**Crystals with the half-Heusler structure that contain platinum: screening by band gap**

This entry searches 11 crystals with the half-Heusler structure that contain platinum for a band gap of 1.227 eV within 0.020 eV. Each candidate is calculated in turn with HSE06 in VASP 6.6.1. Structures used here come from an earlier relaxation with r2SCAN. Each candidate with its known mean atomic mass:

| candidate | mean atomic mass (u) |
|---|---|
| TiPtSn | 120.6 |
| ZrPtGe | 119.6 |
| TiPtSi | 90.3 |
| TiPtGe | 105.2 |
| TaAlPt | 134.3 |
| TaTlPt | 193.5 |
| YPtBi | 164.3 |
| NbInPt | 134.3 |
| TaInPt | 163.6 |
| TaGaPt | 148.6 |
| NbTlPt | 164.1 |

In earlier results for crystals with the half-Heusler structure that contain platinum, those whose mean atomic mass is higher mostly have a smaller band gap. The selection follows this rule, restricted to crystals with the half-Heusler structure that contain platinum. YPtBi comes first and gives 0.000 eV. Too low: the search moves to a lower mean atomic mass, choosing TiPtSi (90.3 u). The result is 1.696 eV. A linear estimate through the last two points gives a mean atomic mass of about 110.8 u, so TiPtGe, at 105.2 u, is next. It yields 1.640 eV. The next candidate, TaAlPt, has a higher mean atomic mass of 134.3 u and gives 1.214 eV. This crystal is the one that was looked for. No further candidates are checked.